Task: find which of 15 crystals that contain scandium has a maximum zone-centre phonon frequency without LO shift of 610.21 cm⁻¹, within 10.00 cm⁻¹. The maximum zone-centre phonon frequency without LO shift is calculated for one candidate at a time, with PET-MAD-S 1.6+D3(BJ) in UPET.

Earlier runs already give the volume per atom for all candidates. See the table.

| candidate | structure | volume per atom (Å³) |
|---|---|---|
| ScSbI6 | R3 | 39.443 |
| YSc5N6 | C2/m | 11.683 |
| LuScInN3 | Imm2 | 12.245 |
| YSc2GaN4 | R3m | 11.451 |
| YSc4N5 | I4/m | 11.833 |
| ScAlN2 | R-3m | 9.625 |
| Y2Sc3Al2N7 | R3m | 11.196 |
| Sc4GaN5 | R3m | 13.662 |
| ScH4NF4 | I4/mcm | 9.979 |
| Sc3Al4InN8 | R-3m | 9.775 |
| Sc3InN4 | Cmmm | 11.509 |
| ScAl2Ga3P6 | P3m1 | 21.012 |
| ScGaN2 | R-3m | 10.222 |
| Lu2ScInN4 | R3m | 12.357 |
| ScAlN2 | P4/mmm | 9.833 |

For crystals that contain scandium, earlier results show a trend: those with a larger volume per atom mostly have a lower maximum zone-centre phonon frequency without LO shift. The search uses this.

Start: YSc4N5, with a maximum zone-centre phonon frequency without LO shift of 574.93 cm⁻¹. The value falls short. A crystal with a smaller volume per atom should help. YSc2GaN4, at 11.451 Å³, gives 682.44 cm⁻¹. Too high. Next is a crystal with a larger volume per atom: YSc5N6, at 11.683 Å³. It gives 671.54 cm⁻¹. Summary after three runs: the wanted crystal should have a volume per atom from 11.683 Å³ to 11.833 Å³. This estimate comes from the results and the search rule. No remaining candidate fits the interval. The best result was 574.93 cm⁻¹, for YSc4N5.